**Finding a crystal with the right minimum direct gap among crystals that contain lead**

We have 12 crystals that contain lead and want the one whose minimum direct gap is 5.61 eV, within 0.20 eV. Each candidate gets its own LDA (VWN) calculation in FLEUR, one after another. The geometries used here come from an earlier relaxation with PBE. Each candidate's mean atomic mass is already available, as listed here:

```
candidate         structure  mean atomic mass (u)
Sr3PbF8               Pm-3m                 51.84
CsPbBr3    cubic perovskite                115.96
PbZrO3     cubic perovskite                 69.28
HfTiPb2O6              Imm2                 73.68
Ba2PbO4              I4/mmm                 77.98
ZrHfPb2O6            P4/mmm                 78.01
Ba3PbF8               Pm-3m                 64.26
TiSnPb2O6            P4/mmm                 67.70
PbTiO3                 P4mm                 60.61
CdPbSeS                 R3m                107.66
PbZrO3                 Amm2                 69.28
BaTi2PbO6             Fm-3m                 53.63
```

Among earlier results for crystals that contain lead, those with a higher mean atomic mass mostly have a smaller minimum direct gap, so that is what guides the choice here.

1. Beginning with BaTi2PbO6, we get a minimum direct gap of 1.78 eV.
2. We're below the target, so we pick Sr3PbF8, whose mean atomic mass of 51.84 u is lower. That gives 5.52 eV.

So the search stops here, since this crystal is the one we were after, found after two runs.